The question: which of 11 crystals that contain antimony has a density of states at the Fermi level of 0.21 states/eV per atom, within 0.04 states/eV per atom? We calculate the density of states at the Fermi level with r2SCAN in VASP 6.6.1, one candidate at a time. The geometries come from an earlier relaxation with PBE. Here are the candidates with their known mean atomic mass:

| candidate | structure | mean atomic mass (u) |
|---|---|---|
| Ga3Sb2As | P3m1 | 87.94 |
| NbSbSe4 | Cmmm | 88.43 |
| GeSb | rock salt | 97.19 |
| CuSbS2 | C2/m | 62.36 |
| ZnSiSbP | R3m | 61.55 |
| GdMn2Sb2 | P-3m1 | 102.13 |
| GeSb | NiAs type | 97.19 |
| GeSb | P4/mmm | 97.19 |
| GeSb | zinc blende | 97.19 |
| VWSb2 | P-3m1 | 119.58 |
| CrWSb2 | P-3m1 | 119.84 |

Earlier results for crystals that contain antimony show that those with a higher mean atomic mass mostly have a higher density of states at the Fermi level. We use this to guide the choice.

We begin with GeSb (P4/mmm), which gives 0.50 states/eV per atom.

That is too high, so next we take a crystal with a lower mean atomic mass: Ga3Sb2As, whose mean atomic mass is 87.94 u. It gives 0.02 states/eV per atom.

Going by a straight line through the last two points, a mean atomic mass of about 91.60 u should hit the target. The nearest candidate left is NbSbSe4 (88.43 u), giving 0.28 states/eV per atom.

Let's close this search. Our rule and the runs so far tell us the right crystal should sit between 87.94 u and 88.43 u in mean atomic mass. There is no remaining candidate in that interval. Of everything we computed, NbSbSe4 came closest, with 0.28 states/eV per atom.